At which biaxial strain in the (001) plane does the density of InFe2AgTe4 (I-42m) come to 6.095 g/cm³, within 0.005 g/cm³? This is determined here with PBEsol calculations carried out in VASP. Only the settings -1.5, -0.75, 0, +0.75 and +1.5 % are available for the runs.

As a starting point, a run at +0.75 % yields 6.069 g/cm³.

Stretching a crystal usually lowers its density, as is known from physics. With the current value too low, this fixes the side on which the next setting lies, and -0.75 % was therefore run. Its result was 6.115 g/cm³.

Drawing a straight line through the last two runs places the target near -0.10 %. The closest setting that can be used is 0 %, and there the result is 6.092 g/cm³.

This result lies close enough to the target, so no further runs are needed.